Target: a density of states near the Fermi level of 0.62 states/eV per atom, within 0.02 states/eV per atom, among 10 films that contain silicon. Candidates are calculated one at a time with r2SCAN in VASP 6.6.1. Earlier calculations give the following values of mean nearest-neighbour distance for the candidates.

```json
[
  {"candidate": "Si2GeSnC2(11-20)", "crystal structure": "P3m1", "film": "5.2 Å", "mean nearest-neighbour distance (Å)": 1.9506},
  {"candidate": "LaNiSi2(001)", "crystal structure": "Cmcm", "film": "4.1 Å", "mean nearest-neighbour distance (Å)": 2.4779},
  {"candidate": "SiC(100)", "crystal structure": "Pmma", "film": "6.0 Å", "mean nearest-neighbour distance (Å)": 1.7428},
  {"candidate": "Pt2SiGe(100)", "crystal structure": "Pmn2_1", "film": "7.3 Å", "mean nearest-neighbour distance (Å)": 2.4021},
  {"candidate": "TiTa2Si3Ge3(001)", "crystal structure": "C2", "film": "6.7 Å", "mean nearest-neighbour distance (Å)": 2.5814},
  {"candidate": "HfNi2Si2(100)", "crystal structure": "I4/mmm", "film": "7.4 Å", "mean nearest-neighbour distance (Å)": 2.3360},
  {"candidate": "Pd2SiGe(010)", "crystal structure": "Pmc2_1", "film": "6.2 Å", "mean nearest-neighbour distance (Å)": 2.4331},
  {"candidate": "W2MoSi6(100)", "crystal structure": "Fmmm", "film": "6.8 Å", "mean nearest-neighbour distance (Å)": 2.5353},
  {"candidate": "NiPdSiGe(010)", "crystal structure": "Pmc2_1", "film": "5.9 Å", "mean nearest-neighbour distance (Å)": 2.3415},
  {"candidate": "TiSi(100)", "crystal structure": "Cmmm", "film": "9.0 Å", "mean nearest-neighbour distance (Å)": 2.6284}
]
```

Earlier results for films that contain silicon show that those with a larger mean nearest-neighbour distance mostly have a higher density of states near the Fermi level. This guides the choice of candidates.

Candidate 1, TiSi(100): density of states near the Fermi level 0.74 states/eV per atom. Above target. LaNiSi2(001), whose mean nearest-neighbour distance is smaller at 2.4779 Å, gives 0.63 states/eV per atom. With a target of 0.62 states/eV per atom, this crystal meets the criterion, and no further crystals are needed.